## A crystal with a given density among crystals of space group I4/mmm

We look among 12 crystals of space group I4/mmm for a density of 6.30 g/cm³ within 0.40 g/cm³, calculating one candidate after another with LDA in SIESTA. Known mean atomic mass of each candidate:

```
candidate  mean atomic mass (u)
Hf4TiN5                    83.2
SnSe                       98.8
Li3Ag2F5                   33.2
Mg2ZnO3                    27.0
SrCo2Ge2                   70.1
Ti2NbN3                    38.4
Zr2Hf3N5                   78.8
K5Ba2Sb3                   83.5
TaNb2W2                   146.9
WMoO6                      47.0
BaIr2B2                   108.7
C                          12.0
```

Guide: for crystals of space group I4/mmm, earlier results show a higher density mostly where the mean atomic mass is higher. The first run, for C, gives 3.35 g/cm³. The result is too low. Ti2NbN3, with the higher mean atomic mass of 38.4 u, follows and gives 6.63 g/cm³. This crystal is therefore the answer, found after two runs.